We now ask at which biaxial strain in the (001) plane the volume per atom of Ta2O5 (Pmmn) reaches 14.211 Å³, to within 0.030 Å³, and we answer this with calculations using PBEsol in VASP. In answering this, we are restricted to the settings at which a run can be made, namely 0, +0.75, +1.5 and +2.25 %.

The search opens with a run at 0 %, which gives 13.822 Å³. So far the result is too low. Physics tells us that stretching a crystal usually gives it more volume, and following that hint we move to +0.75 %, where the value comes out at 14.014 Å³. By a linear estimate from the last two runs, the target should lie at about +1.52 %. The run at +1.5 %, the nearest setting available, gives 14.212 Å³. This meets the target of 14.211 Å³ within the tolerance, which brings the search to an end.

To summarise the procedure, the table lists every run described so far, in the sequence in which it was performed.

```
strain (%)  volume per atom (Å³)
0                         13.822
0.75                      14.014
1.5                       14.212
```